### On the strain along [0001] under uniaxial stress at which CoNiSi4 (R-3m) attains a set density

At which strain along [0001] under uniaxial stress does the density of CoNiSi4 (R-3m) come to 4.96 g/cm³, within 0.01 g/cm³? Calculations with PBEsol, run in VASP, are used to answer this. Only the settings -1.5, 0, +1.5 and +3 % can be used for runs.

The search begins at 0 %, which gives 5.03 g/cm³. The value so far is too high. Since stretching a crystal usually lowers its density, +1.5 % was run next. It gave 5.00 g/cm³.

A straight line through the last two runs reaches the target at about +3.5 %. The nearest available setting, +3 %, gives 4.96 g/cm³. This result lies within the tolerance, so no further runs are needed. Total: three runs.